The question is at which biaxial strain in the (111) plane the mean nearest-neighbour distance of TiRuTe (half-Heusler) reaches 2.58 Å, within 0.01 Å. We answer it with rSCAN calculations in VASP. The settings we can actually compute are 0, +1.5, +3 and +4.5 %, and no others.

We start at 0 % and get 2.64 Å. The first run used an end of the available range and gave a value above the target. Only settings on one side remain, so +1.5 % is run next. It gives 2.61 Å. A straight line through the last two runs reaches the target at about +3.0 %. The nearest available setting is +3 %, and it gives 2.58 Å. The result matches 2.58 Å within the tolerance, which ends the search after three runs.